We seek the biaxial strain in the (100) plane for which the calculated mean nearest-neighbour distance of RuAs4 (P2_1/c) equals 2.4432 Å within 0.0020 Å. All runs use PET-MAD-S 1.6 in UPET. Runs can be carried out at -2, -1, 0, +1 and +2 %, and at no other setting.

Starting at +1 %, the calculation gives 2.4531 Å. Result so far: too high. Physical basis for the next step: stretching a crystal usually moves its atoms apart. Next setting: -1 %, giving 2.4321 Å. The last two results, joined by a straight line, meet the target at about +0.1 %. At 0 %, the available setting closest to this, the result is 2.4425 Å. This meets the target of 2.4432 Å within the tolerance. The search is complete.